The goal is to find the biaxial strain in the (001) plane at which the strain normal to the plane for InP (zinc blende) comes to -2.33 %, within 0.20 %. I ran GFN1-xTB calculations in tblite at several settings. Runs are limited to -2, -1, +1 and +2 %, and no other settings are available.

The first run, at +1 %, gives -1.25 %.

The value so far is too high. Since a crystal that is stretched in a plane usually gets thinner across it, the next setting to try is +2 %, which gave -2.47 %.

The search ends at +2 %, with -2.47 % against -2.33 %, after two runs in total.

Interpolated between the runs, the setting for exactly -2.33 % is about +1.89 %.